## Pressure as a control on the minimum direct gap of Mg2Cd4Se3S3 (P3m1)

The aim here is to find the pressure at which Mg2Cd4Se3S3 (P3m1) attains a minimum direct gap of 1.695 eV, to within 0.010 eV. The minimum direct gap is computed with r2SCAN in VASP 6.6.1. Calculations are available only at the following settings: 0, 2, 4, 6 and 8 GPa.

We begin at 0 GPa, where the calculation yields 1.511 eV. A value that is too low at the very end of the range leaves only one direction open. The search accordingly moves to 4 GPa, where the result is 1.643 eV. A straight line through the last two runs reaches the target at about 5.6 GPa. The nearest available setting is 6 GPa, which gives 1.697 eV. This meets the target of 1.695 eV within the tolerance, which concludes the search after three runs.